# A search of crystals that contain tantalum for a specified effective electron mass

Among 17 crystals that contain tantalum, we look for an effective electron mass of 1.13 mₑ, within 0.05 mₑ, by computing one candidate at a time with LDA in the unnamed code. The following table collects the band gap of each candidate as obtained in earlier calculations.

| candidate | band gap (eV) |
|---|---|
| TaNbO5 (Pmc2_1) | 2.743 |
| LuTa2InO8 (P2) | 3.649 |
| TaSn2BiO6 (I4/m) | 1.039 |
| LuTaO4 (Pc) | 3.583 |
| Ca2TaBiO6 (I4/m) | 2.342 |
| CsLiTaNbO6 (R3m) | 2.520 |
| NaTaNbCuO6 (R3) | 0.868 |
| LaScTa2O8 (C2) | 3.639 |
| Li2TaNbO6 (C2) | 3.696 |
| CsRb2TaO8 (I-42m) | 3.407 |
| Ta3SbO10 (Pmm2) | 1.510 |
| TaPb2BiO6 (I4/m) | 1.183 |
| KNaTaNbO6 (R3) | 2.268 |
| Cs2RbTaSe8 (I-42m) | 0.499 |
| Cs2RbTaS8 (I-42m) | 0.781 |
| LiTa2AgO6 (R32) | 1.910 |
| Li2TaSbO6 (C2/m) | 3.371 |

In earlier results for crystals that contain tantalum, crystals with a larger band gap mostly show a larger effective electron mass. The search relies on this trend.

For LiTa2AgO6, the first candidate, the calculation gives 0.61 mₑ. The value falls short of the target. We therefore choose Li2TaSbO6, whose band gap is larger at 3.371 eV, and obtain 0.61 mₑ. This is too low, so we turn to a crystal with a larger band gap: Li2TaNbO6, with a band gap of 3.696 eV, gives 1.36 mₑ. A straight line through the last two results puts the target at a band gap of about 3.596 eV. Of the remaining candidates, LuTaO4 comes closest (3.583 eV) and gives 1.61 mₑ. LuTaO4 departs from the expected trend and moves the value away from the target. Other factors than the band gap play a role, and the search continues. To bring the value down, we move to CsRb2TaO8, which has a smaller band gap (3.407 eV). Its result is 1.10 mₑ. This crystal is therefore the one we look for, and the search ends.